The task is to find the thickness of a film with (001) faces at which the mean nearest-neighbour distance of ZrN (rock salt) reaches 2.238 Å, within 0.001 Å, using PBEsol calculations in Quantum ESPRESSO. The available settings were limited to 6.8, 11.4, 15.9 and 20.5 Å.

At 11.4 Å, the first run yields 2.229 Å.

This is too low, and one run does not show which way to go, so a second run is made at 6.8 Å. It gives 2.214 Å.

The last step went the wrong way, so the next run is at 15.9 Å, on the other side. It gives 2.233 Å.

Moving in the right direction but falling short, the search continues at 20.5 Å, which gives 2.238 Å.

This is within the tolerance, and the search ends after four runs.